**Searching crystals that contain indium for a target band gap**

Which of 11 crystals that contain indium has a band gap of 2.61 eV, within 0.10 eV? The band gap is calculated with HSE06 in VASP for one candidate at a time. Earlier calculations provide the volume per atom for all candidates. These values are collected below.

| candidate | structure | volume per atom (Å³) |
|---|---|---|
| Al3InP4 | Pmm2 | 21.6 |
| In2Cu2Te3S | C2 | 28.0 |
| Mg2InCuS4 | I-42m | 22.2 |
| In2S3 | Cc | 26.7 |
| In2Cu2TeS3 | C2 | 23.6 |
| Al3Ga2InN6 | P3m1 | 11.5 |
| In6Te2SeS12 | I4/m | 26.5 |
| Ga4InSb4P | I-4 | 28.0 |
| Sc2GaInN4 | P2/m | 11.2 |
| AlInO3 | R3c | 10.2 |
| CaIn2O4 | spinel | 14.3 |

Within crystals that contain indium, earlier results link a larger volume per atom to a smaller value of band gap in most cases. The candidates are chosen accordingly. First, Sc2GaInN4 is calculated, giving a band gap of 2.79 eV. This result is too high, so the next candidate has a larger volume per atom: Al3Ga2InN6, with 11.5 Å³. It gives 2.61 eV. This is the crystal that was looked for, and the search ends.